Which of 11 crystals of space group R-3m has a density of 9.285 g/cm³, within 0.300 g/cm³? Candidates are calculated one by one with PET-OMat-S in UPET.

The mean atomic mass is already known for every candidate:

| candidate | mean atomic mass (u) |
|---|---|
| Ni2Cu5 | 62.16 |
| ZrNbN2 | 53.04 |
| HfCo3 | 88.82 |
| Sc5Ga2N7 | 33.02 |
| K4SeS | 44.57 |
| LiCu | 35.24 |
| Al2Cu5Pt | 70.85 |
| LiDyS2 | 58.39 |
| CaLiMg3B3N6 | 16.89 |
| Al3Co2 | 39.76 |
| Hf2Ni3S2 | 85.31 |

The choice rests on earlier results for crystals of space group R-3m. There, the density is mostly higher where the mean atomic mass is higher.

1. First up: LiCu. Result: 4.657 g/cm³.
2. To bring the value up, the next candidate has a higher mean atomic mass: Al2Cu5Pt (70.85 u). It returns 9.111 g/cm³.

That matches 9.285 g/cm³ within the tolerance, so this is the crystal.